Calculations with RPBE in PySCF serve to find the thickness of a film with (001) faces that brings the minimum direct gap of YN (rock salt) to 0.350 eV, to within 0.020 eV. The calculations rest on structures relaxed earlier with PBEsol. Calculations are available only at 4.9, 7.3, 9.7 and 12.1 Å, so the answer must be chosen from these settings.

A first calculation at 4.9 Å yields 0.655 eV.

A value above the target at the extreme first setting leaves only the settings on one side. Of these, 7.3 Å comes next and yields 0.351 eV.

This agrees with the target of 0.350 eV within the tolerance, so the search ends after two runs.